Log: lattice parameter a of GeSn3O4 (C2/m) as a function of pressure

Using rev-vdW-DF2 in VASP, I vary the pressure until the lattice parameter a of GeSn3O4 (C2/m) is 22.61 Å to within 0.08 Å. For this, I am restricted to runs at 0, 1.5, 3, 4.5 and 6 GPa.

I started at 0 GPa and got 24.17 Å. Result is too high. From physics, pressure usually shortens the lattice parameters. Next I ran 1.5 GPa, and it gave 23.51 Å. The linear estimate from the last two runs is about 3.5 GPa. I used 3 GPa, the closest setting, and got 23.11 Å. Drawing a straight line through the last two points puts the target near 4.9 GPa. At 4.5 GPa, the nearest available, the result is 22.81 Å. A straight line through the last two runs reaches the target at about 5.5 GPa. The nearest setting available is 6 GPa, which gives 22.58 Å. That matches 22.61 Å within tolerance. Done.